Goal: among 8 crystals that contain aluminium, find one with a Young's modulus of 258.3 GPa (tolerance 9.0 GPa). Each candidate is calculated separately in Quantum ESPRESSO at the PBEsol level. From previous calculations, the formation energy of each candidate is listed below.

```
candidate              formation energy (eV/atom)
AlPS4 (I-4)                                 -0.59
Al4Co2NiPt (P4/mmm)                         -0.68
Sr2NbAlO6 (Fm-3m)                           -3.12
Al4Ni3Pt (Im-3m)                            -0.71
Al2SeS2 (Imm2)                              -0.96
Sc2AlNi3 (P-3m1)                            -0.56
Li4Al4Si3Ge (P-43m)                         -0.24
ZnAlPd (half-Heusler)                       -0.40
```

Among crystals that contain aluminium, a higher formation energy mostly goes with a lower Young's modulus, according to earlier results. The choice follows this. Beginning with ZnAlPd gives 36.8 GPa. The result lies below the target. The next candidate therefore has a lower formation energy: Sr2NbAlO6, at -3.12 eV/atom, which gives 280.6 GPa. The result is above target. Next comes Al2SeS2, whose formation energy is higher at -0.96 eV/atom, and it gives 51.3 GPa. Stopping here. Between -3.12 eV/atom and -0.96 eV/atom is where the formation energy of the wanted crystal should be, judging by the results and the search rule, yet every remaining candidate falls outside that range. Sr2NbAlO6 came closest, with 280.6 GPa. The target was 258.3 GPa.